To establish the strain along [001] under uniaxial stress that gives SrHfZn2 (P4/mmm) a transverse strain of 0.73 % (tolerance 0.07 %), a series of PBE calculations was performed with VASP. Runs are available at -2, -1, +1 and +2 % and at no other settings.

We began at -1 %, which yielded 0.38 %. It is known that a crystal that is stretched in one direction usually shrinks across it. With the current value too low, the search moved to -2 %, where the result was 0.77 %. With this value inside the tolerance, the search was concluded. By interpolation, the precise value of 0.73 % corresponds to about -1.90 %.